The search covers 9 crystals with the cubic perovskite structure. Sought: a maximum zone-centre phonon frequency without LO shift of 610 cm⁻¹ within 10 cm⁻¹, calculated with r2SCAN in the unnamed plane-wave code, one candidate per run.

Mean nearest-neighbour distance of each candidate, from earlier calculations:

```
candidate	mean nearest-neighbour distance (Å)
ZnTlF3	2.2311
CaZrO3	2.2262
RbTaO3	2.1833
CsCaF3	2.4456
ZrCdO3	2.2199
CsMgF3	2.2706
TiGeO3	2.0864
LiTaO3	2.1278
KMgF3	2.1553
```

Among crystals with the cubic perovskite structure, those with a larger mean nearest-neighbour distance have mostly had a lower maximum zone-centre phonon frequency without LO shift in earlier results. The choice follows this trend.

First candidate: ZrCdO3, with a maximum zone-centre phonon frequency without LO shift of 624 cm⁻¹. The result is too high. The next candidate is ZnTlF3, with a larger mean nearest-neighbour distance of 2.2311 Å. It gives 359 cm⁻¹. Being below the target, this result points to a crystal with a smaller mean nearest-neighbour distance. CaZrO3, whose mean nearest-neighbour distance is 2.2262 Å, gives 609 cm⁻¹. This crystal is the one sought. Search complete.